Among 11 crystals that contain lutetium, we look for one with a minimum direct gap of 3.420 eV, to within 0.080 eV. Each candidate is calculated in turn with r2SCAN, using the unnamed plane-wave code. The crystal structures were relaxed beforehand with PBE.

For every candidate we already have the mean atomic mass, and the table gives it.

| candidate | mean atomic mass (u) |
|---|---|
| LuAl3O6 (R3) | 35.2 |
| RbLuSO (R3m) | 77.1 |
| Lu4NbInO10 (Cc) | 66.7 |
| Lu4NbGaO10 (Cc) | 63.9 |
| RbKLu2S4 (C2/m) | 75.3 |
| LuAgSO (I-4m2) | 82.7 |
| LuTlTeSe (R3m) | 146.5 |
| LuYAl2O6 (P4/mmm) | 41.4 |
| Lu2TaPO8 (Cm) | 57.5 |
| Lu2TaNbO8 (P2) | 62.6 |
| Lu4NbAlO10 (Cc) | 61.2 |

For crystals that contain lutetium, earlier results suggest that where the mean atomic mass is higher, the minimum direct gap is mostly smaller. That points us toward the next candidate. The first candidate is LuAl3O6, and its minimum direct gap comes out as 5.746 eV. Since the value is too high, we pick a candidate with a higher mean atomic mass. That is LuAgSO, at 82.7 u, which yields 1.804 eV. From a linear estimate based on the last two results, the target lies at a mean atomic mass of about 63.2 u. The nearest remaining candidate, Lu2TaNbO8 with 62.6 u, gives 4.213 eV. A straight line through the last two results puts the target at a mean atomic mass of about 69.2 u. Of the remaining candidates, Lu4NbInO10 comes nearest (66.7 u), and it gives 3.378 eV. That matches the target of 3.420 eV, so this crystal is the one sought.